Using PBEsol in Quantum ESPRESSO, we search for the biaxial strain in the (0001) plane at which the density of Ti5CN4 (R-3m) equals 5.566 g/cm³ to within 0.010 g/cm³. The calculations, however, can be carried out only at -2, -1, 0, +1 and +2 %, so any answer has to come from among these settings.

Our first run is made at 0 % and returns 5.423 g/cm³.

To correct a value that is too low, we use the fact that stretching a crystal usually lowers its density. It points to −2 % as the next setting, for which we find 5.572 g/cm³.

This meets the target of 5.566 g/cm³ within the tolerance, which brings the search to an end.

To reach exactly 5.566 g/cm³, interpolation between the runs indicates a setting of about −1.92 %.